# Screening crystals that contain indium for a chosen shear modulus

Which of 12 crystals that contain indium has a shear modulus of 69.66 GPa, within 2.00 GPa? The shear modulus is calculated with PET-OMAD-S in UPET, one candidate at a time.

The mean nearest-neighbour distance of the candidates, taken from earlier calculations, is listed below.

| candidate | mean nearest-neighbour distance (Å) |
|---|---|
| In2PbP2 (Cmcm) | 2.592 |
| In2CdS4 (I-4) | 2.483 |
| Y2Sc4InN7 (Cm) | 2.248 |
| AlIn4BBi4P2 (C222) | 2.521 |
| AlInAs2 (R3m) | 2.501 |
| GaIn2Sb3 (Imm2) | 2.708 |
| TaInO4 (P2/c) | 1.965 |
| InTlCu2Se4 (I-4) | 2.455 |
| InAgSn (P3m1) | 2.872 |
| InPt4Sb (C2/m) | 2.663 |
| Ca2YInTe5 (P2_1) | 2.949 |
| In2AuP3 (P3m1) | 2.466 |

The choice is guided by earlier results for crystals that contain indium: where the mean nearest-neighbour distance is larger, values of shear modulus are mostly lower.

For In2AuP3, the first candidate, the shear modulus is 16.65 GPa. That is too low, so a crystal with a smaller mean nearest-neighbour distance comes next: TaInO4, with 1.965 Å. It gives 68.48 GPa. Being close enough to 69.66 GPa, this crystal ends the search.